Here the task is to find the share of Sb replaced by As that brings the lattice parameter c of Li3Sb (I4/mmm) to 6.34 Å, with a tolerance of 0.02 Å. The runs are done with PBEsol in the unnamed code. The runs I have available cover 0, 33.3, 66.7 and 100 % and nothing in between.

At 66.7 % I obtain 6.21 Å. That is too low, and a single run does not tell me which way to go, so I try 0 % next. This gives 6.47 Å. If the value changed linearly, the target would be reached at about 33 %. The closest available setting is 33.3 %. It gives 6.34 Å. This is close enough to the target of 6.34 Å, and the search ends after three runs.